Finding the biaxial strain in the (010) plane at which Mg2GaAgSe4 (Pmn2_1) reaches a set band gap

I want the biaxial strain in the (010) plane at which Mg2GaAgSe4 (Pmn2_1) has a band gap of 1.998 eV, to within 0.020 eV. The runs are r2SCAN+D4 calculations in VASP 6.6.1. My calculations are restricted to 0, +1.2, +2.4 and +3.6 %, so the answer has to come from those runs.

Starting point: 0 %, giving 2.100 eV.
The first run already sat at an end of the available settings and gave a value that is too high. Only one direction is left to try. I took +2.4 %, which gives 1.889 eV.
A straight line through the last two runs reaches the target at about +1.2 %. The nearest available setting is +1.2 %, which gives 1.999 eV.
That is inside the tolerance, and I need no further runs.